For TiGeO4 (Cmmm), the task is to find the pressure at which the volume per atom equals 9.810 Å³ to within 0.020 Å³. The runs below are PBEsol calculations done in VASP. Calculations are available at 0, 2.5, 5 and 7.5 GPa and at no other settings.

At 7.5 GPa, the first run gives a value of 9.624 Å³.
To correct a value that is too low, we use the fact that pressure lowers the volume per atom. This leads to 5 GPa, and the run gives 9.719 Å³.
From the last two runs, a linear estimate gives about 2.6 GPa. The run at 2.5 GPa, the nearest setting available, yields 9.820 Å³.
This is within the tolerance, so the search ends after three runs.